## Finding the pressure that gives ZrSi2O6 (C222) the wanted lattice parameter c

To find the pressure that brings the lattice parameter c of ZrSi2O6 (C222) to 5.9352 Å, within a tolerance of 0.0040 Å, a sequence of r2SCAN calculations was run with the unnamed code. In practice this question can only be addressed at 0, 1.5, 3, 4.5 and 6 GPa, since these are the only settings at which runs are possible.

At 1.5 GPa, the initial calculation yields 5.9732 Å.

The result so far was too high, and since pressure usually shortens the lattice parameters, the next run used 4.5 GPa, which gave 5.9325 Å.

Since this meets the target of 5.9352 Å within the tolerance, the search ended here, having required two runs in all.